### Finding the strain along [0001] under uniaxial stress that gives Ta3AlC2 (P6_3/mmc) a chosen mean nearest-neighbour distance

This search asks which strain along [0001] under uniaxial stress gives Ta3AlC2 (P6_3/mmc) a mean nearest-neighbour distance of 2.314 Å, with a tolerance of 0.001 Å. The answer comes from a series of calculations with r2SCAN in VASP. Only -1, 0, +1 and +2 % are available as settings for the runs, and any answer must be chosen from among them.

Our first calculation, at 0 %, yields 2.303 Å. Since the result so far is too low and since stretching a crystal usually moves its atoms apart, the sensible next step is +1 %. Running it gives 2.309 Å.

The last two runs define a straight line that crosses the target at around +1.8 %. At +2 %, the closest setting to that, the result is 2.314 Å. The result lies within the tolerance, which means the search is finished. Reaching 2.314 Å took three runs.